This workflow searches 10 crystals of space group I-4 for a density of 10.37 g/cm³, accepting results within 0.10 g/cm³. Each candidate is calculated in turn with PBEsol in VASP.

Below, the candidates are listed together with their mean atomic mass, which is known beforehand.

| candidate | mean atomic mass (u) |
|---|---|
| Pb9C | 187.68 |
| MgZnSn2Sb4 | 101.77 |
| MgZnPb2Sb4 | 123.89 |
| YScNb2O8 | 37.31 |
| MgZnGe2Sb4 | 90.25 |
| YTlGe2N4 | 61.82 |
| Zr2TiGeO8 | 35.91 |
| LiCoPO4 | 22.98 |
| HfSnS4 | 70.91 |
| ZnCuAgSnTe4 | 108.24 |

The choice of candidate is guided by earlier results for crystals of space group I-4: in these, the mean atomic mass and density mostly rise together, so a higher mean atomic mass points to a higher density. For the first candidate, MgZnGe2Sb4, the result is 5.05 g/cm³. Too low. The next choice is Pb9C, whose mean atomic mass of 187.68 u is higher, and it yields 10.32 g/cm³. That matches the target within the tolerance, and the search stops.